### Finding the biaxial strain in the (11-20) plane that gives InCuAu2Sn (P3m1) a chosen volume per atom

At what biaxial strain in the (11-20) plane does the volume per atom of InCuAu2Sn (P3m1) come to 20.54 Å³, give or take 0.03 Å³? This search answers the question with PBE calculations run in VASP. Runs are available at -4.5, -3, -1.5 and 0 % and at no other settings.

We begin at -3 % and obtain 20.33 Å³.

The value obtained so far is too low. Since stretching a crystal usually gives it more volume, the next run uses 0 %, which gives 20.69 Å³.

Fitting a straight line through the last two runs, we expect the target near -1.3 %. The closest setting available is -1.5 %, and there the result is 20.54 Å³.

The result is close enough to the target of 20.54 Å³, and no further runs are needed.